Calculations with PBEsol, performed in GPAW 26.7.0, are used to find the thickness of a hydrogen-capped film with (111) faces that brings the electron affinity of Si (diamond) to 3.58 eV within 0.02 eV. The settings accessible to the calculations are restricted to 6.3, 9.4, 12.5 and 15.7 Å.

The search is started at 12.5 Å, which yields 3.87 eV.

The result exceeds the target. The direction of change cannot be inferred from one run alone, so a second run is made at 6.3 Å. It gives 3.57 eV.

This result meets the target within the tolerance. The search was accordingly concluded, two runs having been made in all.